At which pressure does the mean nearest-neighbour distance of GaCuSe2 (I-42d) come to 2.3958 Å, within 0.0020 Å? We answer this with PBE runs in the unnamed code. We can run the calculations only at 0, 1, 2, 3 and 4 GPa.

First run at 0 GPa: 2.4402 Å.
We know that pressure usually brings the atoms closer together. With the value too high, the next setting is 1 GPa, and it returns 2.4265 Å.
The linear estimate from the last two runs points to 3.2 GPa. We run at 3 GPa, the closest setting we have, and get 2.4027 Å.
Drawing a straight line through the last two points puts the target near 3.6 GPa. At 4 GPa, the nearest option, we obtain 2.3919 Å.
The search ends here without a setting that fits. Results for 3 GPa and 4 GPa lie on either side of 2.3958 Å, and neither is close enough. Of the two, 4 GPa is closest, giving 2.3919 Å. Interpolating linearly between them gives about 3.6 GPa.